The question is at which biaxial strain in the (001) plane the volume per atom of AlIn2N3 (Cmc2_1) reaches 14.36 Å³, within 0.03 Å³. We answer it with PBE calculations in Quantum ESPRESSO. No settings other than 0, +1, +2 and +3 % can be used for a run.

At 0 %, the first calculation gives 13.99 Å³. Known from physics: stretching a crystal usually gives it more volume. With the current value too low, the search moves to +2 % and obtains 14.35 Å³. This lies within the tolerance around the target of 14.36 Å³, so the search ends after two runs.